Films with (100) faces with a prescribed electron affinity

Among 9 films with (100) faces, we look for one with an electron affinity of 2.3 eV, to within 0.1 eV. Candidates are calculated one after another with HSE06@PBE in GPAW 26.7.0. The crystal structures had been relaxed with PBEsol beforehand. From earlier calculations, the band gap of every candidate is known. The values are:

\begin{tabular}{lrrr}
\hline
candidate & crystal structure & film & band gap (eV) \\
\hline
MgSiO3(100) & C2/m & 20.7 Å & 5.11 \\
Ga2InAs2P(100) & I-4m2 & 4.0 Å & 1.87 \\
BiSbSe3(100) & Pnma & 5.8 Å & 1.39 \\
LiSiNO(100) & Pca2\_1 & 7.8 Å & 5.01 \\
SnSiO4(100) & Pmn2\_1 & 8.9 Å & 2.23 \\
MgZn2S3(100) & I-4m2 & 3.8 Å & 4.11 \\
ZnCd2SeS2(100) & I-4m2 & 8.1 Å & 2.44 \\
AlIn2SbP2(100) & Imm2 & 10.5 Å & 1.28 \\
MgGeN2(100) & Pna2\_1 & 11.0 Å & 2.65 \\
\hline
\end{tabular}

In earlier results for films with (100) faces, the band gap and the electron affinity mostly move in opposite directions: a larger band gap, a smaller electron affinity. This trend guides the search among the candidates.

First candidate: ZnCd2SeS2(100), with 3.9 eV. Too high, so a larger band gap is chosen: LiSiNO(100), at 5.01 eV. Result: 2.0 eV. The value is below the target. The next candidate, MgZn2S3(100), has a smaller band gap of 4.11 eV and yields 3.0 eV. The search ends without a match. From the results so far and the rule that guided the search, the wanted crystal should have a band gap between 4.11 eV and 5.01 eV, but none of the untried candidates falls in that interval. The closest result was that of LiSiNO(100), at 2.0 eV.